Selecting from crystals of space group P-3m1 that contain sulfur by maximum atomic spin moment

We search 10 crystals of space group P-3m1 that contain sulfur for a maximum atomic spin moment of 2.2 μB, within 0.1 μB, calculating one candidate at a time with rVV10 in the unnamed plane-wave code. For reference, the table lists the mean nearest-neighbour distance of each candidate, taken from earlier calculations.

| candidate | mean nearest-neighbour distance (Å) |
|---|---|
| Ga2CoS4 | 2.3123 |
| MnGa2S4 | 2.3228 |
| Hf3VS8 | 2.5294 |
| ReSnSe2S2 | 2.5933 |
| Ga2Fe2S5 | 2.3527 |
| CrS2 | 2.3701 |
| V3Se2S4 | 2.4061 |
| ReSn2S6 | 2.5520 |
| CrGa2S4 | 2.3494 |
| ZrMo2Sn2S10 | 2.5434 |

Within crystals of space group P-3m1 that contain sulfur, those with a larger mean nearest-neighbour distance have in earlier results mostly shown a smaller maximum atomic spin moment, so the mean nearest-neighbour distance serves as a guide when choosing among the candidates.

The search starts with V3Se2S4, for which the result is 0.7 μB. As this falls short, the next choice is MnGa2S4, whose mean nearest-neighbour distance of 2.3228 Å is smaller, and its result is 4.3 μB. Taking the last two results as points on a straight line places the target at a mean nearest-neighbour distance near 2.3714 Å. With 2.3701 Å, CrS2 is the nearest remaining candidate. It gives 2.2 μB. We have therefore found the crystal in question and can stop here.